# Selecting one of the point defects in crystals that contain titanium by its substitution energy

The search looks among 11 point defects in crystals that contain titanium for one with a substitution energy of 3.41 eV, within 0.20 eV. Each candidate is calculated in turn with HSE06 in the unnamed code.

The distance to the site's neighbours of every candidate is known from earlier calculations. It is listed in the following table.

```
candidate,crystal structure,defect,mean distance to neighbours (Å)
TiAl5Ru6,Cmmm,"Cd-doped, cell of 36 atoms",2.6579
BaTiS4,C2/c,"Nb-doped, cell of 48 atoms",2.4875
Ti,hcp,"Cu-doped, cell of 36 atoms",2.8586
Ti5Si3,P6_3/mcm,"Al-doped, cell of 48 atoms",2.7336
TiO2,I4_1/amd,"Gd-doped, cell of 30 atoms",2.2235
Ti5Sn3,P6_3/mcm,"Pb-doped, cell of 32 atoms",2.9381
Ti2PdPt9,P4/mmm,"Cu-doped, cell of 24 atoms",2.7126
BaTiO3,R3m,"Br-doped, cell of 35 atoms",2.4882
Ti10Ga6C,P-31m,"Ge-doped, cell of 51 atoms",2.8254
TiSi,Pnma,"Pt-doped, cell of 32 atoms",2.6031
MgTi2O5,Cmcm,"Se-doped, cell of 48 atoms",2.4518
```

The search was guided by earlier results for point defects in crystals that contain titanium. In these, the substitution energy is mostly lower where the distance to the site's neighbours is larger.

First, Nb-doped BaTiS4 is tried. It gives a substitution energy of 1.40 eV. The value is too low. The search moves to a smaller distance to the site's neighbours. Gd-doped TiO2, with 2.2235 Å, gives 3.44 eV. This is the crystal that was looked for. No further crystals were checked.